This search goes through 10 crystals that contain nitrogen to find a band gap of 4.10 eV, within 0.20 eV. One candidate is calculated at a time, using PBE+D3 in GPAW. The structures were relaxed with a different method, PBE, before these calculations. The known mean atomic masses of the candidates are listed below.

| candidate | structure | mean atomic mass (u) |
|---|---|---|
| Si2N2O | Cmc2_1 | 20.04 |
| Si3GeN4O2 | P1 | 24.49 |
| Sn3N4 | P6_3/m | 58.88 |
| Al2Ga3InN6 | P3m1 | 38.50 |
| AlGa2As2N | Imm2 | 55.05 |
| Ga3P2N | P3m1 | 47.52 |
| Al2GaN3 | Cm | 27.62 |
| In3P2N | P3m1 | 70.07 |
| Si3GeSn2N8 | Pm | 36.17 |
| AlGa2N3 | Cmc2_1 | 34.74 |

In crystals that contain nitrogen, as earlier results show, the band gap mostly falls as the mean atomic mass rises: a higher mean atomic mass goes with a smaller band gap. This guides the search.

1. The first calculation, for Si3GeSn2N8, gives 1.81 eV.
2. Since the value is too low, Si2N2O is chosen next for its lower mean atomic mass, 20.04 u. It gives 5.04 eV.
3. By a linear estimate from the last two results, the target lies near a mean atomic mass of 24.73 u. The closest candidate left is Si3GeN4O2 (24.49 u). It gives 4.10 eV.

This crystal is the one that was looked for, and the search ends after three runs.